### Finding the biaxial strain in the (100) plane at which GaCuSeS (Cc) reached a chosen band gap

We searched for the biaxial strain in the (100) plane at which GaCuSeS (Cc) had a band gap of 0.230 eV, allowing a deviation of 0.007 eV. All runs used PBE in GPAW 26.7.0. We could only run calculations at -2.4, -1.2, 0, +1.2 and +2.4 %, so we limited the search to these settings.

The first run, at 0 %, gave 0.303 eV. Too high. One run did not tell us the direction, so we made a second one at -2.4 % and got 0.434 eV.

A linear estimate from the last two runs put the target near +1.3 %. We used +1.2 %, the closest setting we could take, and obtained 0.244 eV. The last step went the right way but not far enough. We moved further, to +2.4 %, and got 0.210 eV. The search ended without a setting that worked. The target of 0.230 eV lay between the results for +1.2 % and +2.4 %, which were neighbours among the available settings, but neither result was within the tolerance. The closer one was +1.2 %, with 0.244 eV. A straight line between the two results reached the target at about +1.7 %.